I want the strain along [100] under uniaxial stress at which the band gap of AlGa3O6 (Cm) reaches 2.60 eV, within 0.01 eV. I calculate it with PBEsol in VASP. I have no settings other than 0, +1.2, +2.4 and +3.6 % to work with.

I begin with 0 % and get 2.64 eV. Since the first run sat at an extreme setting and gave too high a value, only one direction is left to search. The next run used +1.2 %. It gave 2.60 eV. This is close enough to 2.60 eV. The search ends after two runs.